The aim was to find which of 11 crystals of four elements had an elastic constant C13 of 160.04 GPa, within 5.00 GPa. The elastic constant C13 was calculated with PBEsol in the unnamed plane-wave code for one candidate at a time. The following table records the volume per atom of the candidates, taken from calculations made earlier.

| candidate | structure | volume per atom (Å³) |
|---|---|---|
| Al6Cu3PtRu2 | P4/mmm | 13.256 |
| BaSrMn2F12 | R-3m | 12.955 |
| Zn5Cd2Te6S | R3m | 28.309 |
| ZrTi2N2O | I4mm | 10.313 |
| GaIn2As2P | I-4m2 | 25.349 |
| TiCdCo6C2 | P4/mmm | 10.430 |
| AlB4As2P3 | R3m | 13.940 |
| AlGa5As2P4 | P3m1 | 21.227 |
| TiCuAgRu | P4mm | 14.276 |
| Cu2AgPSe4 | I-42m | 21.203 |
| Zn5HgTe5S | P3m1 | 27.449 |

In earlier results for crystals of four elements, crystals whose volume per atom was larger mostly had a lower elastic constant C13. Candidates were chosen with this in mind.

The first candidate was Al6Cu3PtRu2, whose elastic constant C13 came out as 144.51 GPa.

Being too low, the result led to the choice of TiCdCo6C2, a crystal with a smaller volume per atom of 10.430 Å³, which yielded 156.95 GPa.

The crystal was therefore the one sought, and the search concluded.